We look for the strain along [001] under uniaxial stress at which the volume per atom of Zn2TeSe (P-4m2) reaches 25.73 Å³, within 0.01 Å³, using Stillinger-Weber in LAMMPS. We can run at 0, +1, +2 and +3 % only.

At 0 %, the first result is 25.64 Å³. It is known that stretching a crystal usually gives it more volume. As the current value is too low, the search moves to +1 % and obtains 25.73 Å³. The target of 25.73 Å³ is thus met within the tolerance after two runs.